BaCaHf2O6 (Pm): band gap controlled by strain along [010] under uniaxial stress

We sought the strain along [010] under uniaxial stress at which the band gap of BaCaHf2O6 (Pm) reaches 3.28 eV within 0.01 eV, using PBEsol calculations in SIESTA 5.4.2. Calculations are available only at the following settings: 0, +0.75, +1.5 and +2.25 %.

The search started at 0 % with a result of 3.37 eV. The first run used the extreme setting and returned a value that was too high. This left settings on a single side of it, of which +0.75 % was tried next. The result was 3.35 eV. The previous change moved the value toward the target without reaching it. Proceeding further, to +1.5 %, yields 3.32 eV. A linear estimate from the last two results places the target near +2.50 %. At the closest available setting, +2.25 %, we obtain 3.28 eV. This lies within the tolerance of the target value, and the search therefore stops here.